Search for a target bulk modulus among crystals that contain palladium

Which of 12 crystals that contain palladium has a bulk modulus of 175.95 GPa, within 7.00 GPa? To answer this, the bulk modulus is calculated for one candidate at a time with PBE in VASP.

Each candidate's formation energy, from earlier calculations, appears in the table below.

| candidate | structure | formation energy (eV/atom) |
|---|---|---|
| AlInPd | half-Heusler | -0.43 |
| PdIr3 | Cu3Au type | 0.18 |
| Ti2ZnPd | P4mm | -0.41 |
| PdRu | P4/mmm | 0.27 |
| CoPdSi | half-Heusler | -0.39 |
| NiPd | P-3m1 | 0.08 |
| YCdPd | half-Heusler | -0.56 |
| NiPdGe | Amm2 | -0.39 |
| MgPd3 | Cu3Au type | -0.47 |
| BaLiPdH3 | P6_3/mmc | -0.44 |
| LiPd | CsCl type | -0.42 |
| PdPt | P4/mmm | -0.03 |

For crystals that contain palladium, earlier results indicate that the bulk modulus is mostly higher where the formation energy is higher. This trend guides the choice.

First in line is BaLiPdH3. Its calculated bulk modulus is 38.88 GPa.

The value is below the target. Moving to a higher formation energy, the search turns to NiPd (0.08 eV/atom), which gives 173.64 GPa.

In total two runs were needed to find the crystal that was looked for.